# Search over thickness of a hydrogen-capped film with (10-10) faces for a chosen electron affinity of SiGe2Sn (P6_3mc)

At which thickness of a hydrogen-capped film with (10-10) faces does the electron affinity of SiGe2Sn (P6_3mc) come to 3.765 eV, within 0.030 eV? This was answered with BLYP calculations in SIESTA 5.4.2. All structures were taken from prior relaxations with PBEsol. Runs were possible only at 3.6, 7.1, 10.7 and 14.3 Å.

The first run, at 7.1 Å, gave 3.399 eV.
Since the result was too low and the direction was not yet known, a run at 3.6 Å was added. It returned 3.268 eV.
The value went the wrong way. The run at 10.7 Å, on the other side, gave 3.626 eV.
The value approached the target without reaching it, so 14.3 Å was tried next. It returned 3.784 eV.
The tolerance was met at this point, and the search for 3.765 eV was complete.